The task: find, among 10 crystals of four elements, a crystal whose band gap is 1.68 eV within 0.07 eV. We run PBEsol in GPAW, one candidate at a time. The atoms sit where a prior r2SCAN relaxation put them.

Here is the mean atomic mass of every candidate, which we know beforehand.

<table>
<tr><th>candidate</th><th>structure</th><th>mean atomic mass (u)</th></tr>
<tr><td>SrTiAl2O6</td><td>P4/mmm</td><td>28.5</td></tr>
<tr><td>In3SbAsP</td><td>P3m1</td><td>95.4</td></tr>
<tr><td>CaHClO</td><td>P6_3mc</td><td>23.1</td></tr>
<tr><td>GaIn5Sb5As</td><td>Cm</td><td>110.6</td></tr>
<tr><td>SrZrAl2O6</td><td>P4/mmm</td><td>32.9</td></tr>
<tr><td>Pd4Ir4Si7Ge</td><td>Pm</td><td>91.5</td></tr>
<tr><td>GeSnSeS</td><td>R3m</td><td>75.6</td></tr>
<tr><td>CoWPb2O6</td><td>Fm-3m</td><td>75.3</td></tr>
<tr><td>ScInCd2O5</td><td>P6_3/mmc</td><td>51.6</td></tr>
<tr><td>Al2Ga4Sb3As3</td><td>P3m1</td><td>76.9</td></tr>
</table>

We can use what is known for crystals of four elements. In earlier results, those with a higher mean atomic mass mostly had a smaller band gap, so that is how we pick.

We start with ScInCd2O5: 0.84 eV. Too low. We move to a lower mean atomic mass and take SrZrAl2O6, with 32.9 u, which gives 1.71 eV. So this crystal is the one we were looking for.